This search asks which strain along [001] under uniaxial stress gives MgSe (rock salt) a density of 4.180 g/cm³, within 0.004 g/cm³. The calculations are done with PBEsol in the unnamed code. Runs can be done at 0, +1.2, +2.4 and +3.6 %, but not at any setting in between or beyond.

The search begins at 0 %, with a result of 4.238 g/cm³. So far the value is too high. Since stretching a crystal usually lowers its density, the next setting to try is +1.2 %, which gives 4.209 g/cm³. Drawing a straight line through the last two points puts the target near +2.4 %, so we run at +2.4 %, the closest setting available, and get 4.179 g/cm³. That is close enough to the target of 4.180 g/cm³, so the search ends after three runs.